Task: find the strain along [010] under uniaxial stress at which the density of NbW4 (Fmmm) reaches 16.70 g/cm³, within 0.01 g/cm³. Calculations use PET-OMat-S in UPET. The available settings are limited to -3, -2, -1 and 0 %, and no runs are possible in between.

The initial calculation is made at 0 % and returns 16.64 g/cm³. Status: the value is too low. It is known that stretching a crystal usually lowers its density. Setting -1 % lies on the side this indicates, and its result is 16.70 g/cm³. That meets the target of 16.70 g/cm³ within the set tolerance, so no further runs are needed.